The candidates are 10 crystals that contain lanthanum. The goal is a formation energy of -2.955 eV/atom, within 0.090 eV/atom. We calculate the formation energy of one candidate after another, with PBE in VASP.

Known values of the mean atomic mass for all candidates:

```
candidate             mean atomic mass (u)
LaAl2BiO6 (P4_2/mcm)                  49.8
LaN (rock salt)                       76.5
La2Ni4Ge3P (P4mm)                     76.1
La3TiO6 (P3m1)                        56.1
La2Mn2In (P4/mbm)                    100.5
La3AlGa2O9 (P-3m1)                    48.5
K2La2Zr3SnO12 (I4mm)                  47.0
SrLaCuTeO6 (F-43m)                    51.4
LaRhSi3 (I4mm)                        65.2
La2Co3Si2Ge3 (Ibam)                   72.9
```

We choose by mean atomic mass. For crystals that contain lanthanum, a higher mean atomic mass has mostly gone with a higher formation energy.

We begin with SrLaCuTeO6 and get -1.914 eV/atom. The result is above the target. We pick a crystal with a lower mean atomic mass. This is K2La2Zr3SnO12, at 47.0 u. It gives -2.948 eV/atom. The result meets -2.955 eV/atom. This is the crystal we sought, found after two runs.